To find the biaxial strain in the (001) plane that gives In5As4P (Cm) a volume per atom of 26.522 Å³ (within 0.070 Å³), I ran a series of r2SCAN calculations in VASP 6.6.1. Only the following settings can be run: -4.5, -3, -1.5 and 0 %.

A first run at -3 % comes out at 26.996 Å³. The value so far is too high. Since stretching a crystal usually gives it more volume, the next setting to try is -4.5 %, which gives 26.530 Å³. This is within tolerance. The answer is -4.5 %, with 26.530 Å³ against the target of 26.522 Å³, found in two runs.